Our task is to find the strain along [001] under uniaxial stress that brings the transverse strain of InAs (zinc blende) to 0.51 %, within 0.10 %. Each trial is a calculation with GFN1-xTB, run in tblite. The available settings are limited to -2.4, -1.2, +1.2 and +2.4 %. Other settings cannot be computed.

We start at +2.4 %. The result is -1.00 %. Here the result is too low. Since a crystal that is stretched in one direction usually shrinks across it, we can tell where to look rather than guess. The next run uses +1.2 %, and it yields -0.51 %. The last two runs define a straight line. It meets the target at about -1.3 %, so we take the nearest setting, -1.2 %. The result is 0.50 %. That is close enough to 0.51 %, and we can stop here.